Tuning the mean nearest-neighbour distance of AlGa4As4P (R3m) by biaxial strain in the (0001) plane

For AlGa4As4P (R3m), the biaxial strain in the (0001) plane is sought at which the mean nearest-neighbour distance equals 2.412 Å within a tolerance of 0.002 Å. The calculations use SevenNet-0+D3(BJ) in SevenNet 0.13.0. At settings other than -2, -1, 0, +1 and +2 %, no runs could be done.

Starting at 0 %, one obtains 2.423 Å. The current result is too high, and stretching a crystal usually moves its atoms apart. This fixes the side on which the next setting is chosen. At −2 % the calculation gives 2.403 Å. A straight line fitted through the two latest points meets the target near −1.1 %. The closest setting available, −1 %, yields 2.413 Å. This result is close enough to the target of 2.412 Å, so the search stops here, after three runs in total.